**Looking through crystals that contain phosphorus for a set estimated Vickers hardness**

Here are 9 crystals that contain phosphorus. We want one whose estimated Vickers hardness comes to 18.7 GPa, within 0.2 GPa. Candidates are calculated one after another with PBEsol in VASP. The mean nearest-neighbour distance of every candidate is known from previous calculations. Here they are.

| candidate | structure | mean nearest-neighbour distance (Å) |
|---|---|---|
| Al2In3As3P2 | Cm | 2.482 |
| In7Sb2As4P | R3m | 2.643 |
| Al4As2PN | R3m | 2.222 |
| AlIn2P3 | I-4m2 | 2.461 |
| Al6As5P | Pm | 2.429 |
| GaInBP3 | Imm2 | 2.231 |
| Al2PN | Pmc2_1 | 2.025 |
| Al3In2As4P | Imm2 | 2.476 |
| GaBPN | Pmn2_1 | 1.765 |

Past calculations on crystals that contain phosphorus point to a trend. A larger mean nearest-neighbour distance mostly comes with a lower estimated Vickers hardness. This guides the choice of candidates.

First up is GaInBP3, with a result of 7.9 GPa.

The result falls short. We turn to a crystal with a smaller mean nearest-neighbour distance: GaBPN, at 1.765 Å. Its result is 18.6 GPa.

That result is close enough to the target of 18.7 GPa. The search ends with this crystal.